### Matching the density of ScIn3O6 (R3) to a target through the share of In replaced by Al

Question: which share of In replaced by Al gives ScIn3O6 (R3) a density of 6.303 g/cm³, to within 0.100 g/cm³? Runs with SIESTA 5.4.2 at the PBEsol level settle it. The calculations are limited to 0, 33.3, 66.7 and 100 %.

At 33.3 %, the starting value is 5.766 g/cm³. This falls short of the target, but a single run cannot show the direction. At 100 %, the second run yields 3.974 g/cm³. A linear estimate from the last two runs puts the target at about 13 %, so we run the closest setting, 0 %, and get 6.361 g/cm³. The target, 6.303 g/cm³, is met within tolerance, and the search ends.